The task is to find the thickness of a film with (110) faces at which ZrRu (CsCl type) has a work function of 4.41 eV, within 0.01 eV. The calculations use PBEsol in Quantum ESPRESSO. The available settings are limited to 6.9, 9.1, 11.4 and 13.7 Å.

At 11.4 Å, the first calculation gives 4.25 eV. The result lies below the target. The direction is not yet known from a single run. A second run at 13.7 Å gives 4.24 eV. The direction was wrong, so the next run is at 9.1 Å, on the other side. It gives 4.35 eV. The step helped but did not reach the target. A further step to 6.9 Å gives 4.41 eV. This meets the target of 4.41 eV. The search took four runs.

All runs are listed below in the order they were made.

| thickness (Å) | work function (eV) |
|---|---|
| 11.4 | 4.25 |
| 13.7 | 4.24 |
| 9.1 | 4.35 |
| 6.9 | 4.41 |